Using UPET 0.3.1 with PET-OMat-S, we calculate the Young's modulus of 11 crystals of space group C2/c one by one until one comes to 309.95 GPa, within 10.00 GPa.

The table lists the formation energy for each candidate, taken from earlier calculations.

| candidate | formation energy (eV/atom) |
|---|---|
| V2S5 | -0.56 |
| In2AuSb2 | -0.08 |
| Sc3AlInN5 | -1.31 |
| VWN2 | -0.70 |
| YIn2N3 | -0.44 |
| PtP2 | -0.59 |
| Co4B3 | -0.27 |
| ZrTi2N3 | -1.75 |
| CsFeTe2 | -0.45 |
| FeAs4 | -0.11 |
| HfTi2N3 | -1.78 |

Candidates are chosen using a trend seen in earlier results for crystals of space group C2/c. Those with a higher formation energy mostly show a lower Young's modulus. The first result, for HfTi2N3, is 347.39 GPa. The result exceeds the target. We move to a higher formation energy and take ZrTi2N3 (-1.75 eV/atom), which yields 333.91 GPa. To bring the value down, the next candidate has a higher formation energy. This is Sc3AlInN5 at -1.31 eV/atom, giving 308.87 GPa. This crystal falls within the tolerance and is therefore the match. The search took three runs.